## Finding the biaxial strain in the (001) plane that gives YNbO4 (P2_1/c) the wanted minimum direct gap

The question is at which biaxial strain in the (001) plane the minimum direct gap of YNbO4 (P2_1/c) reaches 2.23 eV, within 0.01 eV. We answer it with PBEsol calculations in VASP. We can only run the calculation at a fixed set of settings, namely -1.2, 0, +1.2 and +2.4 %.

Starting at 0 %, the result is 2.18 eV.

We're below the target, and from one run we can't see which way to go. The next run, at +1.2 %, gives 2.22 eV.

So the result falls within the tolerance, and the search is finished after two runs.